We now seek, among 10 crystals of four elements, a crystal with an effective electron mass of 0.14 mₑ, allowing 0.02 mₑ. The effective electron mass is obtained with PBEsol in VASP for one candidate after another.

Earlier calculations give the band gap of every candidate. These values are collected in the following table.

| candidate | band gap (eV) |
|---|---|
| CaBeSeS (P3m1) | 1.62 |
| LaLuSc2O6 (P-3m1) | 3.06 |
| SrSn2PbO6 (Pmm2) | 1.25 |
| Al4In2As5P (Pm) | 1.13 |
| Al4GaB3P8 (Cm) | 0.57 |
| LaScIn2O6 (R32) | 2.76 |
| NaScZn4N4 (P2/m) | 0.87 |
| Rb4PtSnBr12 (P-3m1) | 1.27 |
| KLuMgH6 (P3m1) | 1.30 |
| CaLi4Se2I2 (P4/mmm) | 2.32 |

Earlier results for crystals of four elements show that those with a larger band gap mostly have a larger effective electron mass. This guides the choice of the next candidate.

We begin with LaScIn2O6 and obtain 0.51 mₑ.

Too high. Following the rule of thumb, we choose CaBeSeS, whose band gap of 1.62 eV is smaller, and find 0.29 mₑ.

A straight line through the last two results puts the target at a band gap of about 0.84 eV. Of the remaining candidates, NaScZn4N4 comes nearest, at 0.87 eV, and it gives 0.14 mₑ.

The calculation for NaScZn4N4 gives 0.14 mₑ, which meets the target. In all, three runs were needed.